Runs with PBE in Quantum ESPRESSO were used to locate the biaxial strain in the (001) plane at which the density of K4Li2AsP (Amm2) equals 1.96 g/cm³ to within 0.01 g/cm³. Only -3, -1.5, 0, +1.5 and +3 % are available as settings for the runs.

A first calculation at 0 % returns 1.92 g/cm³.

So far the value is too low. The next setting follows from the fact that stretching a crystal usually lowers its density, which points to -1.5 %. Its result is 1.96 g/cm³. With this result inside the tolerance, the search is complete after two runs.